## Shear modulus across crystals of space group P4/mmm: locating a target value

Among 12 crystals of space group P4/mmm, we seek one whose shear modulus is 45.2 GPa within 4.0 GPa, calculating candidates one by one with LDA in VASP. Earlier calculations give the volume per atom of each candidate, listed in the table below.

```
candidate  volume per atom (Å³)
Mg4SiGe                  20.624
Li5GaTeN2                14.770
Al2CoCu                  11.731
K2TaNbSe6                25.189
MgZn2CdO4                10.291
La2ScAlO6                11.639
TiTaW2Mo4                15.330
CsPbBr2Cl                37.101
HfNbN2                   10.732
Zn2SeS                   16.633
Ba2HfPbO6                14.624
CdAg                     17.492
```

The choice is guided by earlier results for crystals of space group P4/mmm: in these, a larger volume per atom mostly comes with a lower shear modulus.

For Al2CoCu, the first candidate, the result is 81.4 GPa. A value that is too high calls for a larger volume per atom, so CdAg, whose volume per atom is 17.492 Å³, is calculated next, giving 23.6 GPa. The last two results, taken along a straight line, suggest a volume per atom of roughly 15.339 Å³. Among the candidates left, TiTaW2Mo4 with 15.330 Å³ is the closest match and gives 114.1 GPa. Joining the last two points by a straight line gives about 16.976 Å³ as the volume per atom for the target. Among those left, Zn2SeS at 16.633 Å³ is nearest, with a result of 46.8 GPa. This crystal is the one sought, which ends the search after four runs.